Calculations with PET-OMat-S in UPET were used to determine the biaxial strain in the (0001) plane at which the density of Fe5NiO8 (R-3m) reaches 4.97 g/cm³, within 0.01 g/cm³. No settings other than -0.5, 0, +0.5 and +1 % were considered in the calculations.

At 0 %, the first run yields 5.00 g/cm³. The next run used +0.5 %, which gave 4.97 g/cm³. This setting was chosen on the side indicated by physics, since stretching a crystal usually lowers its density and the preceding value was too high. The target 4.97 g/cm³ is thereby reached within the tolerance, and no further runs were made.